## Which of the crystals with the fcc structure has the wanted transverse speed of sound?

We search 9 crystals with the fcc structure for a transverse speed of sound of 3.9 km/s, within 0.1 km/s, calculating one candidate after another with PW91 as implemented in VASP.

From earlier calculations, we have the following values of volume per atom for the candidates.

| candidate | volume per atom (Å³) |
|---|---|
| Au | 18.067 |
| Pt | 15.767 |
| Al | 16.573 |
| Cu | 12.015 |
| Ru | 13.888 |
| Pd | 15.353 |
| Rh | 14.116 |
| Ni | 10.889 |
| Ir | 14.657 |

Earlier results for crystals with the fcc structure show that those with a larger volume per atom mostly have a lower transverse speed of sound, which helps guide the choice here. First up is Rh, which gives 3.5 km/s. The last result is too low, which points to a crystal with a smaller volume per atom. For Ru, with 13.888 Å³, we get 3.9 km/s. It therefore matches the target of 3.9 km/s, and the search is complete.